To find the strain along [0001] under uniaxial stress at which SnPbTeSe (R3m) had a band gap of 0.29 eV, within 0.02 eV, a series of HSE06 calculations was run in PySCF. These calculations were based on structures that had earlier been relaxed with rev-vdW-DF2. Runs were possible at -3.6, -2.4, -1.2 and 0 % and at no intermediate or further settings.

A first run was made at 0 % and gave 0.50 eV. At the outermost setting the value was too high. This left the settings on one side only, and of these -1.2 % was taken next. It gave 0.47 eV. Since the last step had not gone far enough, the search continued in the same direction to -3.6 %, which gave 0.22 eV. A linear estimate from the last two runs put the target at about -2.9 %, so the next run was made at the nearest available setting, -2.4 %. It gave 0.34 eV. No setting met the tolerance. The neighbouring settings -3.6 % and -2.4 % bracketed the target of 0.29 eV, and the nearer result came from -2.4 %, at 0.34 eV. Linear interpolation between them placed the target at about -2.9 %.